### Which biaxial strain in the (001) plane puts the density of ScAlInN3 (I4mm) where we want it

The question is at which biaxial strain in the (001) plane the density of ScAlInN3 (I4mm) reaches 5.563 g/cm³, within 0.004 g/cm³. I answered it with PET-OMat-S calculations in UPET. For this one, runs can be done at 0, +0.5, +1 and +1.5 % and nowhere in between.

The first run, at 0 %, gives 5.655 g/cm³. At this point the result is too high. The physics helps here: stretching a crystal usually lowers its density. So +0.5 % is the sensible next step, and it returns 5.627 g/cm³. From the last two results, a straight line hits the target at roughly +1.64 %. The nearest setting, +1.5 %, gives 5.566 g/cm³. That is within the tolerance, so the search stops here.